The aim was to find which of 13 crystals of three elements had a minimum direct gap of 1.4 eV, within 0.2 eV. The minimum direct gap was calculated for one candidate at a time with HSE03 in VASP. The calculations used structures relaxed beforehand with PBE. Known values of the mean atomic mass for the candidates were as follows.

```
candidate          mean atomic mass (u)
Si2GeN4 (P2_1/m)                     26
InPS4 (I-4)                          46
K5NaSe3 (P-62m)                      51
Ga8SbP7 (Cm)                         56
NbCuO3 (R-3c)                        41
HfSiO4 (P6_3mc)                      45
ZnPbTe2 (R3m)                       132
K5NaS3 (P-62m)                       35
Ge2N2O (Cmc2_1)                      38
HgCdTe2 (R3m)                       142
InCuO2 (P6_3/mmc)                    53
NaMgAs (P4/nmm)                      41
Al4Sb3P (P-43m)                      63
```

The search drew on earlier results for crystals of three elements, in which a higher mean atomic mass mostly coincided with a smaller minimum direct gap. The first candidate was K5NaS3, with a calculated minimum direct gap of 2.1 eV. Too high. A higher mean atomic mass was sought, and K5NaSe3, at 51 u, gave 1.8 eV. A straight line through the last two results put the target at a mean atomic mass of about 72 u. Of the remaining candidates, Al4Sb3P came nearest (63 u) and gave 1.5 eV. The match was found here, after three runs.